The density of Si3GeO8 (C2) as a function of biaxial strain in the (001) plane

The question is at which biaxial strain in the (001) plane the density of Si3GeO8 (C2) reaches 2.76 g/cm³, within 0.01 g/cm³. Calculations with PET-OMAD-S in UPET answer it. Calculations are available only at -2.4, -1.2, 0, +1.2 and +2.4 %, so the answer must be chosen from these settings.

In the first run, at 0 %, the value obtained is 2.68 g/cm³. It is known that stretching a crystal usually lowers its density. The present value is too low, so the search moves to -2.4 % and obtains 2.82 g/cm³. A linear estimate from the last two results puts the target at about -1.4 %, so the run is made at -1.2 %, the closest setting available, and gives 2.75 g/cm³. The target of 2.76 g/cm³ is thereby reached within the tolerance, after three runs in total.